Matching a target Young's modulus within a set of crystals of three elements

Which of 10 crystals of three elements has a Young's modulus of 56 GPa, within 7 GPa? Candidates are calculated one after another with PET-OMAD-S, run in UPET 0.3.1. The candidates and their volume per atom, taken from earlier calculations:

| candidate | volume per atom (Å³) |
|---|---|
| Ti3InGe (Pm-3m) | 20.36 |
| ZrSn3Se8 (R-3m) | 26.00 |
| YPd2Sn (Heusler) | 18.71 |
| Zr2MoN3 (P-3m1) | 11.09 |
| ScAlGa (Imma) | 17.20 |
| In5As3N2 (R3m) | 22.72 |
| HfSn5N8 (F-43m) | 13.18 |
| GaInP2 (R3m) | 22.75 |
| Mg2TeS (Cm) | 27.42 |
| Cu2ICl (P-4m2) | 22.28 |

Earlier results for crystals of three elements show that those with a larger volume per atom mostly have a lower Young's modulus. This was used to guide the choice.

The first candidate is GaInP2, with a Young's modulus of 88 GPa. The result is too high, so a crystal with a larger volume per atom is taken next: ZrSn3Se8, with 26.00 Å³. It gives 53 GPa. With this, a crystal matching the target of 56 GPa is identified. The search ends here.